## Which of the point defects in crystals that contain silicon has the maximum gap near the Fermi level we want

Which of 9 point defects in crystals that contain silicon has a maximum gap near the Fermi level of 0.4 eV, within 0.1 eV? To find out, we run PBE calculations in SIESTA, one candidate per run.

From earlier calculations we already know the distance to the site's neighbours of each candidate:

```
candidate  crystal structure                      defect  mean distance to neighbours (Å)
Mg4SiGeO8               P3m1  Sb-doped, cell of 28 atoms                            2.378
SiBi12O20                I23   H-doped, cell of 33 atoms                            2.237
SiC                   P6_3mc                     3.12% B                            1.966
ScInSi2O7                 C2   N-doped, cell of 33 atoms                            1.702
TiSiO4                  Cmmm                     12.5% F                            2.091
Sr2Si                   Pnma                       25% P                            3.416
Mg2SiSnN4                I-4                       25% S                            2.334
SiO2                      C2  Ag-doped, cell of 24 atoms                            2.058
Si3N4                 P6_3/m                     12.5% C                            1.852
```

Because earlier results for point defects in crystals that contain silicon show a larger distance to the site's neighbours mostly paired with a smaller maximum gap near the Fermi level, the distance to the site's neighbours guides which candidate to try.

Starting with TiSiO4 with 12.5% F, we get a maximum gap near the Fermi level of 1.5 eV. The result exceeds the target, and the search turns to a larger distance to the site's neighbours. The choice is Sb-doped Mg4SiGeO8, at 2.378 Å, which yields 1.5 eV. That is too high, so a crystal with a larger distance to the site's neighbours comes next: Sr2Si with 25% P, with a distance to the site's neighbours of 3.416 Å. It gives 0.4 eV. That matches 0.4 eV, so the search ends here after three runs.